Screening crystals that contain caesium by density

A density of 4.033 g/cm³, within 0.100 g/cm³, is wanted from one of 14 crystals that contain caesium. Calculations with MS2 in VASP 6.6.1 test the candidates one after another. The mean atomic mass is already known for each candidate.

| candidate | mean atomic mass (u) |
|---|---|
| Cs2Y2S3O (Pm) | 69.48 |
| Cs3KAu4 (Im-3m) | 153.21 |
| CsLaS2 (R-3m) | 83.98 |
| CsK3Au4 (Im-3m) | 129.76 |
| CsRbNa2Be2F8 (P3) | 31.03 |
| CsCdCl3 (cubic perovskite) | 70.33 |
| CsKAu2 (P4/mmm) | 141.49 |
| CsCdI3 (cubic perovskite) | 125.20 |
| CsSnIBrCl (Pmmm) | 98.77 |
| CsCdBr3 (cubic perovskite) | 97.01 |
| CsCdF3 (cubic perovskite) | 60.46 |
| CsGeCl3 (cubic perovskite) | 62.38 |
| CsBiS2 (R-3m) | 101.50 |
| Cs2PtGe2 (P-3m1) | 121.23 |

In crystals that contain caesium, a higher mean atomic mass tends to come with a higher density. Earlier results show this, and it steers the next pick.

CsCdBr3 is tried first. Its density is 4.729 g/cm³. Since the value is too high, the next candidate has a lower mean atomic mass. That is CsCdCl3, with 70.33 u. Its result is 3.998 g/cm³. This crystal fits. No further candidate is needed.